Among 13 crystals of three elements I want to find one with a minimum direct gap of 0.5 eV, within 0.1 eV. The minimum direct gap is computed with PBE+D3(BJ) in VASP 6.6.1 for one candidate after another. The geometries used here come from an earlier relaxation with PBE, which is a different method. What I have to start with is the mean atomic mass of each candidate, listed below.

| candidate | structure | mean atomic mass (u) |
|---|---|---|
| AlGaO3 | R-3c | 29 |
| SiGeO4 | C222_1 | 27 |
| SiGeO4 | P2_1 | 27 |
| Al2AsP | P3m1 | 40 |
| AlBiO4 | P3_221 | 50 |
| AlBiO3 | R-3c | 57 |
| Na5LiS6 | Amm2 | 26 |
| AlAsO4 | P3_221 | 28 |
| Cd3HgO4 | C2/m | 75 |
| Al2AsP | R3m | 40 |
| SrCaGe | Pnma | 67 |
| AlPO4 | I-4 | 20 |
| Si4GeC5 | Cm | 25 |

Within crystals of three elements, earlier results point to a trend: the mean atomic mass and the minimum direct gap mostly move in opposite directions. I choose the next candidate with this in mind.

For AlAsO4, the first candidate, I find 3.8 eV.

The result is too high. The next candidate should have a higher mean atomic mass, so I take SrCaGe, with 67 u, and obtain 0.5 eV.

This is close enough to the target of 0.5 eV, so I stop here with this crystal after two runs.